Selection by change in volume per atom within a set of silver-doped crystals

Among 9 silver-doped crystals, which one has a change in volume per atom of 0.4 %? The tolerance is 0.1 %. Candidates are calculated one after another with LDA in VASP 6.6.1. For each candidate, the distance to the site's neighbours is already available from earlier calculations. These values are collected in the following table.

```
candidate,crystal structure,defect,mean distance to neighbours (Å)
Mg2Zn3O5,Cm,"Ag-doped, cell of 30 atoms",2.1698
LiHg3,P6_3/mmc,"Ag-doped, cell of 24 atoms",3.0228
YCu4Pt,F-43m,"Ag-doped, cell of 24 atoms",2.5165
AlCu,R-3m,"Ag-doped, cell of 32 atoms",2.7048
Al6NiRu,P-6m2,"Ag-doped, cell of 32 atoms",2.6958
AlCuPt2,P4/mmm,"Ag-doped, cell of 32 atoms",2.6945
MgSnSeS,R3m,"Ag-doped, cell of 28 atoms",2.7478
Mg2PtO4,Imma,"Ag-doped, cell of 28 atoms",2.1274
MgS,P6_3mc,"Ag-doped, cell of 32 atoms",2.4582
```

Among silver-doped crystals, a larger distance to the site's neighbours mostly goes with a smaller change in volume per atom. The search uses this rule to choose the next candidate. We start with Ag-doped Al6NiRu. The calculation gives 1.4 %. Too high, so we move to a larger distance to the site's neighbours. The candidate is Ag-doped LiHg3, at 3.0228 Å. The calculation yields 0.4 %. This matches the target of 0.4 % within the tolerance. It is the crystal that was sought.